Matching a set effective electron mass across crystals of four elements

This entry searches 13 crystals of four elements for an effective electron mass of 0.16 mₑ. A deviation of 0.04 mₑ is accepted. Each candidate is calculated in turn with PBEsol in VASP.

The minimum direct gap of every candidate is known from earlier calculations. It is listed below.

```
candidate               minimum direct gap (eV)
In2Ag2GeS6 (Cc)                            0.76
AlGaCO (P6_3mc)                            0.71
ScAlIn2O6 (R-3)                            2.42
Al2GaIn2As5 (Cm)                           0.55
Ga3In3AsP5 (P3m1)                          0.58
KLaAsCl (R3m)                              1.76
Li2ScInS4 (P222_1)                         2.64
Cs2TiAg2Te4 (P4_2/mcm)                     1.16
LuY2ScO6 (I-42m)                           1.67
BaSi2PbO6 (Amm2)                           3.34
BaGe3SnO9 (P-6c2)                          3.04
Ba2SiGeN4 (I-4)                            2.57
GaB2Sb2As (Imm2)                           1.11
```

Among crystals of four elements, a larger minimum direct gap mostly goes with a larger effective electron mass. This rule comes from earlier results. It is used to pick the next candidate.

First, Al2GaIn2As5 is calculated. It gives 0.04 mₑ. This is below the target. The next candidate should have a larger minimum direct gap. The choice is In2Ag2GeS6 (0.76 eV), which gives 0.18 mₑ. This is the crystal sought. The search stops after two runs.